This search asks which biaxial strain in the (0001) plane gives ScMn2Sb2 (P-3m1) a mean nearest-neighbour distance of 2.6610 Å, to within 0.0010 Å. Each step is a PBEsol calculation in GPAW 26.7.0. Each candidate setting must come from this list: -2.4, -1.2, 0, +1.2 and +2.4 %.

A first calculation at 0 % yields 2.6542 Å. The current value is too low. It is known that stretching a crystal usually moves its atoms apart, so the search shifts to +2.4 % and finds 2.6698 Å. A linear estimate places the target around +1.0 %. We take the nearest setting, +1.2 %, and obtain 2.6612 Å. The value falls inside the tolerance around the target, which ends the search after three runs.

For reference, the table gathers all of these runs in the order they happened.

| strain (%) | mean nearest-neighbour distance (Å) |
|---|---|
| 0 | 2.6542 |
| 2.4 | 2.6698 |
| 1.2 | 2.6612 |